This search looks among 13 crystals that contain tin for one with an elastic constant C13 of 49.43 GPa, within 2.00 GPa. Candidates are calculated one by one with PET-OMat-S+D3(BJ) in UPET.

Earlier calculations give the formation energy of each candidate. The table lists these values.

| candidate | structure | formation energy (eV/atom) |
|---|---|---|
| Si3SnC4 | P3m1 | 0.0788 |
| MgCdSn2As4 | I-4 | -0.1553 |
| MgSn2I3Br3 | P-31m | -1.0790 |
| Sn3SeS5 | R3 | -0.5161 |
| SnPbCl6 | R3 | -1.3253 |
| Pt2SnS6 | P-3m1 | -0.4969 |
| TiSn2Se5S | P3m1 | -0.6173 |
| PtSn2S6 | P-3m1 | -0.5164 |
| MgCdSn2P4 | I-4 | -0.1895 |
| Sn3Se5S | P3m1 | -0.4016 |
| Ga2CdSnAs4 | I-42m | -0.1544 |
| SnPbBr6 | R3 | -1.0417 |
| Sn3N4 | P31c | 0.1601 |

Earlier results for crystals that contain tin show a trend. Those with a higher formation energy mostly have a higher elastic constant C13. We use this to guide the choice.

First, SnPbCl6 is calculated. The result is 6.10 GPa.

The value falls short of the target. Sn3Se5S, whose formation energy is higher at -0.4016 eV/atom, is calculated next. It gives 18.77 GPa.

Too low. A crystal with a higher formation energy is next. Sn3N4 has 0.1601 eV/atom and gives 64.83 GPa.

The last two results, on a straight line, put the target near -0.0277 eV/atom in formation energy. The nearest remaining candidate, Si3SnC4 (0.0788 eV/atom), gives 60.70 GPa.

This is too high, so the next candidate has a lower formation energy: MgCdSn2As4, with -0.1553 eV/atom. It gives 42.59 GPa.

A linear estimate from the last two results gives a formation energy of about -0.0669 eV/atom. The closest remaining candidate is Ga2CdSnAs4, at -0.1544 eV/atom. It gives 48.79 GPa.

The result is close enough to the target of 49.43 GPa. This crystal is the answer, found after six runs.